# Ta5Si3 (P6_3/mcm): finding the biaxial strain in the (0001) plane that gives a chosen volume per atom

The task is to find the biaxial strain in the (0001) plane that gives Ta5Si3 (P6_3/mcm) a volume per atom of 15.9 Å³, to within 0.1 Å³. The volume per atom is calculated with PBE in Quantum ESPRESSO. Runs are possible at -2, -1, 0, +1 and +2 % and at no other setting.

The search starts at -2 %, where the value is 15.7 Å³. At this stage the value is too low. Because stretching a crystal usually gives it more volume, the search moves to 0 %. The result is 16.2 Å³. A linear estimate from the last two runs puts the target near -1.2 %. We run at -1 %, the closest available setting, and obtain 15.9 Å³. The result falls within the tolerance around the target. The search is complete after three runs.